Finding the strain along the line at right angles to a shortest lattice vector under uniaxial stress that sets the ionisation energy of WMoS4 (single layer)

Which strain along the line at right angles to a shortest lattice vector under uniaxial stress gives WMoS4 (single layer) an ionisation energy of 5.749 eV, within 0.006 eV? Runs with PBE in GPAW are used to find it. The input structures had been relaxed with r2SCAN. Runs are available only at -2, -1, 0, +1 and +2 %.

Run one is at -1 % and gives 5.809 eV. This lies above the target. A single run cannot show the trend, so the next run is at 0 %. The result is 5.780 eV. A straight line through the last two results meets the target near +1.1 %. The run at +1 % gives 5.751 eV. The target of 5.749 eV is reached within the tolerance. The search ends here after three runs.